YNbTe2Se2 (P-6m2): locating a target mean nearest-neighbour distance as a function of pressure

This search addresses the pressure at which YNbTe2Se2 (P-6m2) attains a mean nearest-neighbour distance of 2.7841 Å (tolerance 0.0030 Å), using GPAW 26.7.0 at the r2SCAN+D3(BJ) level. Only the settings 0, 2, 4, 6 and 8 GPa were accessible to the calculations.

The search is started at 8 GPa, where 2.7566 Å is obtained. 4 GPa was tried next, because the value so far was too low and pressure usually brings the atoms closer together. It gave 2.7828 Å. This result is within the tolerance, so the search was concluded.